Using the unnamed code with PBE, we searched for the biaxial strain in the (001) plane that brought the density of Mn2ZnPd (P4/mmm) to 7.91 g/cm³, within a tolerance of 0.01 g/cm³. Only the settings -1.2, 0, +1.2 and +2.4 % were available for the calculations.

A first calculation was performed at 0 % and yielded 7.97 g/cm³. The result was too high, so the next setting was taken on the side indicated by the relation that stretching a crystal usually lowers its density. +2.4 % was then calculated, giving 7.84 g/cm³.

A straight line through the last two runs reached the target at about +1.1 %. The nearest available setting, +1.2 %, gave 7.91 g/cm³. The result was accordingly accepted as matching the target of 7.91 g/cm³, and the search was stopped.